**Search of crystals of space group C222 for a given maximum zone-centre phonon frequency without LO shift**

Target: a maximum zone-centre phonon frequency without LO shift of 784.20 cm⁻¹ within 30.00 cm⁻¹, among 12 crystals of space group C222. Each candidate is calculated in turn with MACE-MPA-0 in MACE. The table lists the volume per atom of each candidate, as obtained in earlier calculations.

```
candidate    volume per atom (Å³)
Hf2CoRu3Si4                 15.18
WMo2Si6                     13.44
CoAgSn8                     24.36
Al8CuPtIr2                  15.73
AuPdSn4Sb4                  26.20
HfTa2Si6                    14.96
In8AuPd                     25.07
Ti2NbMoO8                   12.98
Ti2NbVO8                    12.38
Si2GeS6                     28.84
NbV2Si6                     13.32
Cr2WSi6                     12.56
```

Earlier results for crystals of space group C222 show that a larger volume per atom mostly goes with a lower maximum zone-centre phonon frequency without LO shift. This guides the choice among the candidates. For CoAgSn8, the first candidate, the maximum zone-centre phonon frequency without LO shift is 178.69 cm⁻¹. This is too low, so a crystal with a smaller volume per atom comes next: Ti2NbVO8, with 12.38 Å³. It gives 769.29 cm⁻¹. This crystal meets the target 784.20 cm⁻¹ within the tolerance and ends the search after two runs.